On the biaxial strain in the (010) plane required for a prescribed in-plane stress of KLaPdO3 (C2/m)

This section determines the biaxial strain in the (010) plane at which the in-plane stress of KLaPdO3 (C2/m) equals 1.0 GPa to within 0.2 GPa, using SevenNet-l3i5 calculations in SevenNet. The available runs are restricted to -1.6, -0.8, +0.8 and +1.6 %, and no intermediate settings can be computed.

A first calculation at -1.6 % gives -2.2 GPa.

The current value is too low. It is known that more stretching needs more tensile stress. The search therefore moves to +0.8 %, which yields 0.9 GPa. The target, 1.0 GPa, is thus reached within the tolerance after two runs.